# Searching among films with (001) faces that contain nitrogen for a chosen ionisation energy

The aim of this search is to find which of 12 films with (001) faces that contain nitrogen has an ionisation energy of 6.094 eV, within 0.200 eV. The ionisation energy is calculated with r2SCAN in VASP for one candidate at a time. Earlier calculations provide the mean nearest-neighbour distance of each candidate, and the table below summarises them.

| candidate | crystal structure | film | mean nearest-neighbour distance (Å) |
|---|---|---|---|
| ScBN2(001) | C2/m | 14.6 Å | 1.6497 |
| HfMoN2O2(001) | C2/m | 13.0 Å | 1.8788 |
| InAlN2(001) | – | 8 Å, In at the surface | 2.0205 |
| GaAlN2(001) | – | 8 Å, Ga at the surface | 2.0170 |
| ScAlN2(001) | – | 8 Å, Sc at the surface | 2.0173 |
| InN(001) | rock salt | 18.6 Å | 2.3228 |
| YSc4N5(001) | I4/m | 6.8 Å | 2.2212 |
| Sc2AlN3(001) | I4/mmm | 19.6 Å | 2.0702 |
| AlN(001) | rock salt | 6.1 Å | 2.0021 |
| SiN2(001) | Pa-3 | 6.7 Å | 1.5980 |
| TaNO(001) | P2_1/c | 10.3 Å | 1.9671 |
| AlGaInN3(001) | P2_1 | 9.8 Å | 1.8986 |

The choice was guided by a trend seen in earlier results for films with (001) faces that contain nitrogen, namely that a larger mean nearest-neighbour distance mostly comes with a lower ionisation energy.

1. The first calculation is made for InN(001) and gives 4.331 eV.
2. With the result too low, Sc2AlN3(001) is chosen next for its smaller mean nearest-neighbour distance of 2.0702 Å. It gives 3.144 eV.
3. With Sc2AlN3(001), the result moved in the direction opposite to the one suggested by the mean nearest-neighbour distance. The rule of thumb is thus only approximate, and the search proceeds. Since the result lies below the target, the next candidate should have a smaller mean nearest-neighbour distance. This is ScBN2(001), with 1.6497 Å, and its calculation gives 4.241 eV.
4. The value falls short of the target, and the search therefore moves to a smaller mean nearest-neighbour distance. For SiN2(001), with a mean nearest-neighbour distance of 1.5980 Å, the result is 6.063 eV.

This crystal therefore meets the target of 6.094 eV, and no further candidates need to be examined.